# Target density for Cu3Ag3Sn2 (Pmm2): search over biaxial strain in the (001) plane

The biaxial strain in the (001) plane is sought at which Cu3Ag3Sn2 (Pmm2) has a density of 9.673 g/cm³, to within 0.006 g/cm³. The density is calculated with PBEsol using the unnamed plane-wave code. Calculations are available only at the following settings: -3, -2, -1 and 0 %.

A first calculation at -1 % gives 9.720 g/cm³. It is known that stretching a crystal usually lowers its density. As the value was too high, the search moved to 0 %, and the result was 9.669 g/cm³. The deviation from the target is within the tolerance. The search therefore ends. By interpolation between the runs, the value 9.673 g/cm³ corresponds to about -0.08 %.